We want a volume per atom of 12.14 Å³ for Sc3Al4GaN8 (Cm), within 0.03 Å³. The setting to change is the biaxial strain in the (010) plane. All runs are MACE-MPA-0+D3(BJ) calculations in MACE 0.3.16. We can only run the calculation at -2, -1, 0, +1 and +2 %. No other settings are available.

At +1 %, the first run gives 12.00 Å³. From physics we know that stretching a crystal usually gives it more volume. The current value is too low, so we move to +2 %. The result is 12.15 Å³. That is within the tolerance, so the search stops here.